The shear strain between [001] and [100] at which the mean nearest-neighbour distance of SiGeO4 (Pmn2_1) reaches 1.8036 Å, within 0.0008 Å, is sought by calculations with PBEsol in VASP 6.6.1. Runs are possible only at the following settings: 0, +1.5, +3 and +4.5 %.

The search is started at +4.5 %, where 1.7979 Å is obtained. The first run was made at one end of the available settings, and its value was too low. Only settings on one side remain, so +3 % was run next. It gave 1.8038 Å. This is within the tolerance, and the search ends after two runs. Interpolated between the calculated points, the setting for exactly 1.8036 Å is about +3.05 %.